Search among 12 crystals of space group P2_1/c for a minimum direct gap of 1.5 eV, within 0.2 eV. Each minimum direct gap is calculated separately, with HSE06@PBE in GPAW. The crystal structures were relaxed beforehand with a different method, r2SCAN.

Candidates and their known mean atomic mass:

| candidate | mean atomic mass (u) |
|---|---|
| ZrO2 | 41.1 |
| AuTeI | 150.5 |
| K2CO3 | 23.0 |
| TlBS3 | 62.3 |
| TaNO | 70.3 |
| Pb2O3 | 92.5 |
| K2SnCl6 | 45.5 |
| LiBO2 | 12.4 |
| NaHSO4 | 17.2 |
| I2O5 | 47.7 |
| Sr2TaInO6 | 56.7 |
| YNbO4 | 41.0 |

For crystals of space group P2_1/c, a higher mean atomic mass mostly goes with a smaller minimum direct gap. We use this to pick the next candidate.

The search begins with LiBO2, whose minimum direct gap is 7.6 eV.

Too high. Next comes a crystal with a higher mean atomic mass, AuTeI (150.5 u). Result: 1.6 eV.

The result is within the tolerance. The search ends with this crystal.